### Finding the biaxial strain in the (001) plane at which AlGa2P3 (I-4m2) reaches a target volume per atom

The volume per atom of AlGa2P3 (I-4m2) should come to 20.47 Å³, within 0.03 Å³. Calculations in VASP with PBE show at which biaxial strain in the (001) plane this happens. Runs are possible only at -2.4, -1.6, -0.8 and 0 %.

At 0 %, the first result is 20.86 Å³. With the value too high, the search turns to -0.8 %, because stretching a crystal usually gives it more volume. The run gives 20.67 Å³. The last two runs, joined by a straight line, point to about -1.64 %. The next run, at -1.6 %, the nearest available setting, gives 20.48 Å³. That is within the tolerance. The search ends after three runs.